Among 12 crystals with the rock-salt structure, one with a refractive index of 1.759 to within 0.050 is sought. Candidates are calculated one after another, using LDA in VASP. The candidates and their band gap, known from earlier calculations, are as follows.

| candidate | band gap (eV) |
|---|---|
| SrSe | 1.878 |
| LiF | 9.697 |
| SrO | 3.068 |
| RbF | 5.671 |
| GaN | 0.589 |
| CaSe | 1.704 |
| AgCl | 0.637 |
| CaS | 1.976 |
| CaTe | 1.188 |
| BaO | 1.696 |
| MgS | 2.675 |
| MgO | 5.037 |

Among crystals with the rock-salt structure, a larger band gap has in earlier results mostly gone with a lower refractive index, and the choice is made accordingly. For the first candidate, CaS, the refractive index comes out as 2.322. The result is too high. The next candidate therefore has a larger band gap: RbF, at 5.671 eV, which gives 1.493. The last two results, taken on a straight line, reach the target at a band gap of approximately 4.485 eV. The candidate closest to this value is MgO (5.037 eV), for which the result is 1.760. This meets the target within the tolerance, and the crystal sought is thus identified.